We look for the biaxial strain in the (001) plane that brings the mean nearest-neighbour distance of NiPtGe2 (Pmc2_1) to 2.4365 Å (tolerance 0.0010 Å), calculating with PBE in VASP. The calculations can be run at 0, +1.2, +2.4 and +3.6 % and at no other settings.

At 0 %, the calculation gives 2.4261 Å.
Stretching a crystal usually moves its atoms apart. With the value so far too low, the search continues at +2.4 %, which yields 2.4372 Å.
With this result inside the tolerance, the search is complete.
An interpolation between the runs puts the exact value of 2.4365 Å at about +2.25 %.